Find the biaxial strain in the (0001) plane for which the minimum direct gap of MgZn3S4 (P3m1) equals 2.28 eV, within 0.01 eV. The calculations use PBE and run in GPAW 26.7.0. The atomic positions and cells had already been relaxed with PBEsol. The runs can be done at -1.5, -0.75, 0, +0.75 and +1.5 %. No other settings are possible.

Start with -0.75 %. The calculation returns 2.37 eV. The value exceeds the target. A second point is needed to see the trend. At +0.75 % we get 2.33 eV. We moved in the right direction but fell short. We go on to +1.5 %. The result is 2.28 eV. This meets the target of 2.28 eV within the tolerance. The search took three runs.

We now collect the runs in one table. They appear in the order in which they were made.

\begin{tabular}{lr}
\hline
strain (\%) & minimum direct gap (eV) \\
\hline
-0.75 & 2.37 \\
0.75 & 2.33 \\
1.5 & 2.28 \\
\hline
\end{tabular}